Which of 9 point defects in crystals that contain sulfur has a maximum gap near the Fermi level of 1.91 eV, within 0.06 eV? The maximum gap near the Fermi level is calculated for one candidate at a time with optB88-vdW in SIESTA 5.4.2. Values of the change in volume per atom from earlier calculations are given for each candidate in the table below.

```
candidate  crystal structure                                                              defect  change in volume (%)
Cd6Se5S                 P3m1                                          Te-doped, cell of 36 atoms                  1.10
Li3NbS4                P-43m                                          Ag-doped, cell of 32 atoms                 -0.24
MgZnCdS3                P3m1                                          In-doped, cell of 36 atoms                  1.24
RbLiS                 P4/nmm                                          Sb-doped, cell of 24 atoms                  5.38
MgZn2CdS4                R3m                                          In-doped, cell of 32 atoms                  2.94
MgZn3S4                 P3m1                                                              25% As                  3.38
ZnCdHgS3                P3m1  Mn-doped, +2% biaxial strain in the (0001) plane, cell of 24 atoms                  0.00
SnS2                  P6_3mc                                                            12.5% Hf                 -0.31
CdHgS2                   R3m                                          Al-doped, cell of 28 atoms                 -0.75
```

In earlier results for point defects in crystals that contain sulfur, those with a larger change in volume per atom have mostly shown a larger maximum gap near the Fermi level. The search makes use of this.

Starting with Te-doped Cd6Se5S, one obtains 0.52 eV. The result falls short of the target. The next candidate is therefore Sb-doped RbLiS, whose change in volume per atom is larger at 5.38 %, and it yields 1.88 eV. The result falls within the tolerance of the target, so this is the crystal being sought.